Task: find which of 12 crystals that contain tellurium has a minimum direct gap of 1.980 eV, within 0.070 eV. Minimum direct gap calculated one candidate at a time with HSE06@PBE in GPAW. Input structures: relaxed with PBEsol.

Table of candidates with mean atomic mass, known in advance:

```
candidate     structure  mean atomic mass (u)
K4SnTe4           P-43m                    87
Mg4TeO7           F-43m                    28
Ge4Sn2Te3Se3         Cm                    96
MgZnHgTe3          Imm2                   112
Mg6TeSeS4          P3m1                    40
Mg6TeSe4S          P3m1                    52
Cd3Te2S            P3m1                   104
Cd3Te3O10          P2_1                    55
Pb8Te4Se3S         C2/m                   152
Mg3CdTeS3          P3m1                    51
BeCd2Te2Se         P3m1                    95
Sn4TeS7             R3m                    69
```

For crystals that contain tellurium, earlier results give a trend: where the mean atomic mass is higher, the minimum direct gap is mostly smaller. The choice of candidates follows this. Ge4Sn2Te3Se3 first. Result 0.457 eV. This is too low, so the next candidate has a lower mean atomic mass: Mg4TeO7, with 28 u. It gives 2.446 eV. A line through the last two points gives mean atomic mass near 44 u. Mg6TeSeS4, at 40 u, is nearest. Result 1.982 eV. That meets the target of 1.980 eV, so this crystal is the one looked for. Stopped after three runs.